La2Ti2O7 (Fd-3m): the biaxial strain in the (001) plane that gives the wanted volume per atom

At which biaxial strain in the (001) plane does the volume per atom of La2Ti2O7 (Fd-3m) come to 12.51 Å³, within 0.02 Å³? This is determined with PBEsol in the unnamed code. No settings other than -1, 0, +1 and +2 % were considered in the runs.

The first calculation, at 0 %, results in 12.66 Å³. It is known that stretching a crystal usually gives it more volume. As the current value is too high, -1 % is run next and gives 12.51 Å³. The target of 12.51 Å³ is met within the tolerance, and the search is stopped.